We want the biaxial strain in the (110) plane that brings the volume per atom of InAgS2 (I-42d) to 24.385 Å³, give or take 0.030 Å³. Calculations with r2SCAN, run in the unnamed code, are used to find it. Worth bearing in mind that runs are limited to -3, -2, -1 and 0 %.

We begin at -3 %, which gives 23.936 Å³. -1 % was chosen next because stretching a crystal usually gives it more volume and the last value was too low. It comes out at 24.395 Å³. That is near enough to 24.385 Å³. Search finished after two runs.